### Finding a crystal with the wanted bulk modulus among crystals that contain aluminium

The aim is to find, among 13 crystals that contain aluminium, one whose bulk modulus is 100.43 GPa to within 6.00 GPa. Each candidate is calculated in turn with PET-MAD-S 1.6, using UPET 0.3.1. Below is the volume per atom of each candidate, as found in earlier calculations.

```
candidate           volume per atom (Å³)
Al3Cu3Ag (R3m)                      14.2
BaAlPb (P-6m2)                      33.8
AlGa3Bi4 (P-43m)                    32.2
GaAlP2 (Pmn2_1)                     20.4
Y2TiAlN4 (P-42m)                    14.4
Al4AsP3 (Cm)                        21.1
AlBAs2 (P-4m2)                      18.2
Ti3Nb3Al2C4 (P3m1)                  13.0
Al4GaInN6 (Cm)                      11.4
Al2Ga5N7 (R-3m)                      9.1
AlGaBP3 (Imm2)                      17.2
Al3In2AsP4 (R3m)                    23.0
Al4Sb3As (P-43m)                    27.8
```

For crystals that contain aluminium, earlier calculations suggest that the volume per atom and the bulk modulus tend to move in opposite directions: a larger volume per atom mostly means a lower bulk modulus. That guides which candidate to try.

1. The first candidate is Al4Sb3As, and its bulk modulus comes out as 54.23 GPa.
2. Below the target. Al3In2AsP4 has a smaller volume per atom, 23.0 Å³, and gives 70.53 GPa.
3. Drawing a straight line through the last two points, the target should sit at a volume per atom near 14.2 Å³. The closest remaining candidate is Al3Cu3Ag at 14.2 Å³, which gives 104.15 GPa.

So this is the one, and no further candidates need checking.